**Search among crystals that contain silicon for a target net spin moment per atom outside the frozen 4f shells**

Calculations with PBE+U in VASP are made for one candidate after another, to find which of 10 crystals that contain silicon has a net spin moment per atom outside the frozen 4f shells of 1.2 μB within 0.1 μB. From earlier calculations, the candidates have the following values of volume per atom.

```
candidate,structure,volume per atom (Å³)
HoCrSi2O7,Cmme,10.75
PrGdIr2Si2,P2_1/c,20.12
NdGd3Cu2Si6,P6/mmm,19.57
Nd3GdFe3Si8,Pmm2,18.12
EuDy3Zn5Si6,Cmc2_1,19.79
Sm2Gd3Si10,P6/mmm,19.79
PrEuAg5Si,Cmcm,23.21
TmCrSi2O7,Cmme,10.61
Gd2Er3Si3C,P6_3/mcm,22.08
Eu2ErSi4,Cmcm,22.16
```

Earlier results for crystals that contain silicon show that those with a larger volume per atom mostly have a larger net spin moment per atom outside the frozen 4f shells. This guides the choice of candidates.

For the first candidate, Nd3GdFe3Si8, the net spin moment per atom outside the frozen 4f shells is found to be 0.5 μB.

This is too low, so a crystal with a larger volume per atom is taken next: Gd2Er3Si3C, whose volume per atom is 22.08 Å³. It gives 1.7 μB.

From a straight line through the last two points, a volume per atom of about 20.43 Å³ is expected to meet the target. PrGdIr2Si2 comes closest at 20.12 Å³ and gives 1.2 μB.

The crystal therefore meets the requirement, and the search stops after three runs.